### Matching a wanted formation energy within a set of crystals that contain niobium

Target: a formation energy of -1.36 eV/atom, with a tolerance of 0.10 eV/atom. Candidates: 17 crystals that contain niobium. Each is calculated in turn with PBEsol in VASP.

The mean atomic mass of each candidate is already known and listed below:

<table>
<tr><th>candidate</th><th>structure</th><th>mean atomic mass (u)</th></tr>
<tr><td>Nb3AlPtMo3</td><td>R3</td><td>98.58</td></tr>
<tr><td>CsLaTiNbO6</td><td>F-43m</td><td>50.86</td></tr>
<tr><td>Ta5Nb5N12</td><td>P321</td><td>69.88</td></tr>
<tr><td>NbMo3N4</td><td>P-6m2</td><td>54.60</td></tr>
<tr><td>Li3NbTe3Se</td><td>R3m</td><td>71.94</td></tr>
<tr><td>Ti3NbO8</td><td>Cm</td><td>30.37</td></tr>
<tr><td>Hf3Nb3SnSb</td><td>R3</td><td>131.83</td></tr>
<tr><td>Ti2NbAs2C</td><td>P3m1</td><td>58.42</td></tr>
<tr><td>Sr3HfNb2O9</td><td>P4/mmm</td><td>51.41</td></tr>
<tr><td>NbCu3Te3Se</td><td>R3m</td><td>93.16</td></tr>
<tr><td>TaNb5C6</td><td>Amm2</td><td>59.80</td></tr>
<tr><td>NbRu2</td><td>cubic Laves</td><td>98.35</td></tr>
<tr><td>TaNb3Se8</td><td>Cmmm</td><td>90.95</td></tr>
<tr><td>ZrNbO4</td><td>P4/mmm</td><td>41.35</td></tr>
<tr><td>ZrNb4N5</td><td>Immm</td><td>53.29</td></tr>
<tr><td>NbCr4N5</td><td>Immm</td><td>37.09</td></tr>
<tr><td>Ta5NbN6</td><td>R3</td><td>90.14</td></tr>
</table>

Earlier results for crystals that contain niobium show that those with a higher mean atomic mass mostly have a higher formation energy. We use this to guide the choice.

Candidate one: Hf3Nb3SnSb. Result: -0.26 eV/atom. That result is too high, so a crystal with a lower mean atomic mass comes next: NbRu2, whose mean atomic mass is 98.35 u. It gives -0.02 eV/atom. NbRu2 does not follow the rule of thumb: its result lies further from the target. Other things besides the mean atomic mass matter, and the search continues. Since the result was above the target, I moved to a lower mean atomic mass and took Ta5Nb5N12 (69.88 u). This gave -1.34 eV/atom. The result is close enough to -1.36 eV/atom, so we have found the crystal we were after.